## Which biaxial strain in the (0001) plane gives CaMg2Sb2 (P-3m1) the density we want?

I want the density of CaMg2Sb2 (P-3m1) to come to 4.16 g/cm³, within 0.01 g/cm³, and I search for the biaxial strain in the (0001) plane that achieves this with PET-OMAD-S+D3(BJ) calculations in UPET 0.3.1. I can only run the calculations at -0.5, 0, +0.5 and +1 %, so the answer must be picked from these settings.

At 0 %, the first result is 4.19 g/cm³. The current result is too high. I use the fact that stretching a crystal usually lowers its density to choose the side, and run +1 %. The result is 4.14 g/cm³.

The linear estimate from the last two runs is about +0.60 %. I use +0.5 %, the nearest available setting, which gives 4.16 g/cm³. With 4.16 g/cm³ at +0.5 %, I have reached 4.16 g/cm³ within the tolerance, after three runs.